To find which of 12 crystals that contain lead reaches a transverse speed of sound of 2.043 km/s within 0.050 km/s, candidates are calculated in turn with SevenNet-l3i5 in SevenNet. Earlier calculations provide the volume per atom for every candidate. These values are collected in the following table.

\begin{tabular}{lrr}
\hline
candidate & structure & volume per atom (Å³) \\
\hline
Sr2GePbO6 & Fm-3m & 13.54 \\
ZnPb3S4 & Pm-3m & 24.94 \\
SiGe2PbO8 & P2 & 10.23 \\
Cd4PbSe5 & C2/m & 24.87 \\
Ba2GePbO6 & P4/mmm & 14.67 \\
SiSnPb2O8 & P2 & 12.21 \\
GePb5Se2S4 & C2/m & 26.89 \\
SrPbS2O6 & Pm & 15.23 \\
Mg4SnPbO8 & F-43m & 12.04 \\
TaPb2BiS6 & C2/m & 25.59 \\
Si4PbC5 & R3m & 11.87 \\
In2Pb2O5 & Ima2 & 16.83 \\
\hline
\end{tabular}

Earlier results for crystals that contain lead show that those with a larger volume per atom mostly have a lower transverse speed of sound. This trend guides the choice of the next candidate.

Starting with GePb5Se2S4, we obtain 1.868 km/s. The value is below the target. The next candidate therefore has a smaller volume per atom: TaPb2BiS6, at 25.59 Å³, gives 1.397 km/s. The result for TaPb2BiS6 went in the opposite direction to what the rule of thumb suggests, so the volume per atom is not the whole story. We go on with the search. To raise the value toward the target, we move to a smaller volume per atom with In2Pb2O5, whose volume per atom is 16.83 Å³. Its result is 1.812 km/s. A straight line through the last two results puts the target at a volume per atom of about 11.95 Å³. Of the crystals left, Si4PbC5 comes nearest (11.87 Å³), and it gives 4.290 km/s. A straight line through the last two results puts the target at a volume per atom of about 16.37 Å³. Of the candidates left, SrPbS2O6 (15.23 Å³) comes nearest, and it gave 2.067 km/s. The result falls within the tolerance, so this crystal is the one sought, found after five runs.